Which pressure gives ReMoS4 (P-6m2) the wanted density of states near the Fermi level

The target is a density of states near the Fermi level of 0.58 states/eV per atom for ReMoS4 (P-6m2), within 0.01 states/eV per atom, and the setting to find is the pressure. The runs used PBE+D3(BJ) in VASP 6.6.1. Runs are possible only at 0, 2, 4 and 6 GPa.

I started at 6 GPa, which gives 0.47 states/eV per atom. With the first run at the limit of the range giving a value that was too low, every remaining setting lies on one side of it. Next in line was 4 GPa, which gave 0.49 states/eV per atom. Since the last step helped but not enough, the next setting is 0 GPa, which gives 0.57 states/eV per atom. This meets the target of 0.58 states/eV per atom within the tolerance, and the search stops after three runs.